This section determines, by SevenNet-0 calculations in SevenNet, the biaxial strain in the (0001) plane for which the mean nearest-neighbour distance of AlIn2AsP2 (P3m1) is 2.5124 Å, within 0.0020 Å. Results may be obtained at -3, -1.5, 0, +1.5 and +3 %, but not at intermediate or other settings.

The search begins at 0 %, where the result is 2.4925 Å. At this stage the result was too low. It is known that stretching a crystal usually moves its atoms apart. Accordingly, the search moved to +1.5 %, where the calculated value was 2.5064 Å. The direction was correct, though the step was too small. At +3 %, further along, the result is 2.5129 Å. This satisfies the tolerance. In total the search comprised three runs. An interpolation between the runs gives about +2.88 % for exactly 2.5124 Å.